Which of 9 crystals that contain zinc has an effective electron mass of 0.070 mₑ, within 0.009 mₑ? To find out, the effective electron mass is calculated with PBEsol+D3(BJ) in GPAW, one candidate at a time. All values refer to crystal structures that were relaxed beforehand with PBE.

The table below gathers the band gap of each candidate, taken from earlier calculations.

| candidate | band gap (eV) |
|---|---|
| Zn4TeSe3 (P-43m) | 0.84 |
| Zn5CdSe2S4 (P3m1) | 1.16 |
| Mg2Zn2TeSe3 (Cm) | 1.31 |
| Na2ZnO2 (Ibam) | 1.35 |
| ZnGeAsP (I2_12_12_1) | 0.52 |
| Ba2ZnS3 (P-6) | 1.23 |
| MgZnGa4O8 (F-43m) | 2.58 |
| Mg3Zn2CdO6 (Cm) | 1.28 |
| MgZn2CdS4 (P3m1) | 1.46 |

Past results for crystals that contain zinc suggest that a larger band gap mostly comes with a larger effective electron mass. The search leans on that tendency when picking candidates. The search starts with MgZn2CdS4, which gives 0.164 mₑ. The value lies above the target. A smaller band gap is needed, and Zn5CdSe2S4, with 1.16 eV, gives 0.121 mₑ. A straight line through the last two results puts the target at a band gap of about 0.80 eV. Of the crystals left, Zn4TeSe3 comes closest with 0.84 eV, and it gives 0.075 mₑ. This result is close enough to the target of 0.070 mₑ, which makes this crystal the one sought.